**Finding the strain along [0001] under uniaxial stress that gives NbMo7N8 (P3m1) a chosen mean nearest-neighbour distance**

We want the strain along [0001] under uniaxial stress that brings the mean nearest-neighbour distance of NbMo7N8 (P3m1) to 2.1419 Å. A deviation of up to 0.0007 Å is accepted. The runs use PBEsol, in SIESTA 5.4.2. We can only run the calculations at -3, -2, -1 and 0 %.

We start at 0 %. The result is 2.1520 Å. The current value is too high. It is known that stretching a crystal usually moves its atoms apart. This points towards -1 %, which gives 2.1471 Å. From the last two runs, a linear estimate gives roughly -2.1 %. The closest setting we can use is -2 %. There the value is 2.1421 Å. This meets the target of 2.1419 Å. We stop here.